# The biaxial strain in the (0001) plane that gives GaBAsP (R3m) a chosen mean nearest-neighbour distance

Calculations with PET-MAD-S 1.6, run in UPET 0.3.1, were used to find the biaxial strain in the (0001) plane that brings the mean nearest-neighbour distance of GaBAsP (R3m) to 2.085 Å, allowing a deviation of 0.001 Å. For this question the available runs cover -1.2, 0, +1.2 and +2.4 % only.

Starting at 0 %, the calculation gives 2.094 Å. Given that stretching a crystal usually moves its atoms apart, a result that is too high calls for a move toward -1.2 %. The run there gives 2.085 Å. At -1.2 % the calculation gives 2.085 Å, which is close enough to 2.085 Å. In all, two runs were needed.